The task is to tune the pressure for LuTaO4 (P-4m2) until its lattice parameter a is 3.5175 Å, give or take 0.0010 Å. Each run is a PBEsol calculation in VASP 6.6.1. The available settings are 0, 1.5, 3, 4.5 and 6 GPa. No other values can be run.

First run: 4.5 GPa. Result: 3.5082 Å. So far the value is too low. Physics helps here: pressure usually shortens the lattice parameters. The next run therefore uses 1.5 GPa and gives 3.5210 Å. A straight line through the last two runs reaches the target at about 2.3 GPa. The nearest available setting is 3 GPa. It gives 3.5145 Å. No setting meets the target. 1.5 GPa and 3 GPa are neighbours, and 3.5175 Å lies between their results. Neither result is within the tolerance. The closest is 3 GPa, with 3.5145 Å. A straight line between the two results reaches 3.5175 Å at about 2.3 GPa.